Adjustment of the biaxial strain in the (001) plane to reach a chosen volume per atom for BiO2 (C2/c)

The aim here is to find the biaxial strain in the (001) plane at which BiO2 (C2/c) has a volume per atom of 14.512 Å³, within 0.020 Å³, using PET-MAD-S 1.6 calculations in UPET. The workflow supports runs at the following settings only: 0, +1, +2 and +3 %.

A first calculation at 0 % returns 14.245 Å³.

Because stretching a crystal usually gives it more volume and the current value is too low, the workflow selects +2 % as the next setting. It returns 14.521 Å³. This lies within the tolerance, so the search ends.